The biaxial strain in the (001) plane at which MgF2 (rutile) reaches a given minimum direct gap

For MgF2 (rutile), which biaxial strain in the (001) plane gives a minimum direct gap of 6.67 eV, within 0.01 eV? Each run is a PBE+D3 calculation in SIESTA. The set of possible settings is fixed. It consists of -3.6, -2.4, -1.2 and 0 %.

The search begins at -1.2 %, with a result of 6.74 eV. A second run is needed to find the direction, since the value is too high. At 0 % it gives 6.67 eV. This lies within the tolerance. The search ends.